## The share of Si replaced by Ge at which Si (diamond) reaches the wanted Debye temperature

We looked for the share of Si replaced by Ge that brings the Debye temperature of Si (diamond) to 384.00 K, with a tolerance of 5.00 K, using Tersoff in LAMMPS. The runs were limited to 0, 25, 62.5, 87.5 and 100 %, so no other settings were available to us.

At 62.5 %, the result is 431.47 K. Since this is too high and we do not yet know which way the value changes, we also ran 100 %, which gives 383.28 K. This meets the target of 384.00 K within the tolerance, which ends the search. An interpolation between the runs puts the exact value of 384.00 K at about 99.4 %.